### Selection from crystals that contain lithium by band gap on the k-point mesh

We search 12 crystals that contain lithium for one with a band gap on the k-point mesh of 3.60 eV to within 0.10 eV, computing each candidate in turn with PBE+U in VASP 6.6.1. Gaps under 0.1 eV are given as zero.

Previous calculations provide the following values of formation energy for the candidates:

| candidate | structure | formation energy (eV/atom) |
|---|---|---|
| Li2SmEuSi3 | Cmcm | -0.505 |
| LiCr4Ni3O12 | Im-3 | -1.684 |
| LiV2Cu3F12 | Cmmm | -2.525 |
| Li3CrAl2O6 | P2_1/c | -2.709 |
| Li3NbNi4O8 | C2/m | -1.931 |
| CsLi3Fe4F12 | Pm | -2.731 |
| Li2Co3SbO8 | R-3m | -1.764 |
| LiV3Fe2O8 | R3m | -2.227 |
| Li2CoAg4O4 | P4_2/nmc | -0.841 |
| Li3V2CuO6 | C2/m | -2.178 |
| LiEuP | Pnma | -1.006 |
| RbLiMnO3 | Cmcm | -1.896 |

Guided by earlier results for crystals that contain lithium, in which the band gap on the k-point mesh is mostly smaller where the formation energy is higher, the search proceeds accordingly. The search begins with Li2SmEuSi3. Its calculated band gap on the k-point mesh is 0.00 eV. The result falls short of the target. We turn to Li3CrAl2O6, whose formation energy is lower at -2.709 eV/atom, and obtain 2.86 eV. This is too low, so a crystal with a lower formation energy follows: CsLi3Fe4F12, with -2.731 eV/atom. It gives 3.65 eV. No further candidates need to be examined, since this crystal meets the tolerance.